Which of 11 crystals that contain scandium has a volume per atom of 26.3 Å³, within 0.5 Å³? Runs with PBEsol in the unnamed plane-wave code test one candidate at a time. For every candidate, the mean atomic mass is known in advance. It is listed below.

```
candidate,structure,mean atomic mass (u)
ScTi2N,P6_3/mmc,38.7
Y3Sc2InAs6,P3m1,76.7
Sc4GaN5,Immm,32.0
ScBiO3,R-3c,60.4
ErSc,WC type,106.1
Sc2C,I4_1/amd,34.0
ScGaN2,P3m1,35.7
ScAuO2,R-3m,68.5
Sc2ZrPbO6,P4/mmm,48.4
Sc2GeTe,R-3m,72.5
Sc3GaN4,P4/mmm,32.6
```

The choice uses a trend seen before in crystals that contain scandium. Crystals of this kind with a higher mean atomic mass mostly have a larger volume per atom. Sc3GaN4 is calculated first. The volume per atom is 10.8 Å³. Too low. So the next candidate has a higher mean atomic mass. This is Y3Sc2InAs6, at 76.7 u. Result: 22.3 Å³. Below the target. Next candidate: ErSc, with a higher mean atomic mass of 106.1 u. Result: 26.4 Å³. The result is within the tolerance. This crystal is the answer. The search took three runs.